This search looked for the biaxial strain in the (0001) plane that brought the volume per atom of InAlSb2 (P3m1) to 32.318 Å³, with a tolerance of 0.050 Å³, using PBEsol in VASP 6.6.1. The set of settings at which runs could be made was restricted to -1, -0.5, 0, +0.5 and +1 %.

The first run, at −0.5 %, gave 31.615 Å³. The current value was too low, and stretching a crystal usually gives it more volume. Accordingly, 0 % was chosen as the next setting. Its run gave 31.851 Å³. A linear estimate from the last two runs put the target at about +0.99 %, so the next run was made at the nearest available setting, +1 %. It gave 32.327 Å³. The tolerance was met at this point, and the search ended.